**Al2Ga2B3As7 (I-4m2): strain along [100] under uniaxial stress required for a specified volume per atom**

The task is to find the strain along [100] under uniaxial stress at which the volume per atom of Al2Ga2B3As7 (I-4m2) reaches 18.800 Å³, within 0.030 Å³. Each run is a PET-MAD-S 1.6 calculation in UPET. Only the settings -2.4, -1.2, 0, +1.2 and +2.4 % are supported for runs.

At 0 %, the first run yields 18.662 Å³.

+2.4 % is chosen next because the value is too low and stretching a crystal usually gives it more volume. The calculation returns 18.945 Å³.

Drawing a straight line through the last two results puts the target near +1.2 %. The next run uses +1.2 % and gives 18.805 Å³.

The result matches the target 18.800 Å³ within the tolerance, so no further runs are needed.

The table below lists all runs described above, in the order in which they were made.

| strain (%) | volume per atom (Å³) |
|---|---|
| 0 | 18.662 |
| 2.4 | 18.945 |
| 1.2 | 18.805 |